Calculations with PBEsol in VASP are used, one candidate at a time, to find which of 13 crystals that contain germanium has a formation energy of -0.6556 eV/atom to within 0.0900 eV/atom.

Earlier calculations give the mean nearest-neighbour distance of each candidate, as listed below.

| candidate | structure | mean nearest-neighbour distance (Å) |
|---|---|---|
| Al2GeSnO6 | R3 | 1.9386 |
| Co5Pd3SiGe3 | P3m1 | 2.3898 |
| Ni3Pt2Si3Ge2 | P3m1 | 2.3863 |
| ZrSi4GeO12 | C2 | 1.6506 |
| ZrGeSn2O8 | Pm | 1.9959 |
| ZrSiGe2O8 | P3 | 1.7070 |
| TiSiGe | Fdd2 | 2.5692 |
| ZrPdSiGe | Pm | 2.5736 |
| Zr6NiGe2 | P-62m | 2.7388 |
| Ti5Pt5Si2Ge3 | R3m | 2.5302 |
| Si11GeN16 | P1 | 1.7355 |
| Ga5GeSn2 | P3m1 | 2.6092 |
| Ge5SnN8 | I-4 | 1.8552 |

The choice of the next candidate draws on earlier results for crystals that contain germanium: there, a larger mean nearest-neighbour distance mostly accompanies a higher formation energy.

For ZrPdSiGe, the first candidate, the formation energy comes out as -0.5422 eV/atom.

Since the value is too high, a crystal with a smaller mean nearest-neighbour distance is chosen next. This is Ti5Pt5Si2Ge3, with 2.5302 Å, and it gives -0.9338 eV/atom.

With the value too low, TiSiGe follows, having a larger mean nearest-neighbour distance of 2.5692 Å. It gives -0.5714 eV/atom.

Here the tolerance is met, and this crystal is the one that was looked for.